Determination of the share of Ni replaced by Pd at which Ni2SiGe (Pmc2_1) attains a target volume per atom

The share of Ni replaced by Pd at which the volume per atom of Ni2SiGe (Pmc2_1) reaches 13.68 Å³, within 0.10 Å³, was sought by calculations at the PET-OMat-S level with UPET. Calculations can be performed only at the following settings: 0, 25, 50, 75 and 100 %.

Initially, 100 % was used, and 15.87 Å³ was obtained.

A value above the target was obtained in the first run, which used a setting at one end of the range. The search is therefore continued on the one remaining side, with 50 %. The result is 14.44 Å³.

The last two results, joined by a straight line, place the target at about 23 %. At 25 %, the nearest setting available, 13.65 Å³ was obtained.

The tolerance is met, and the search is concluded with three runs in total.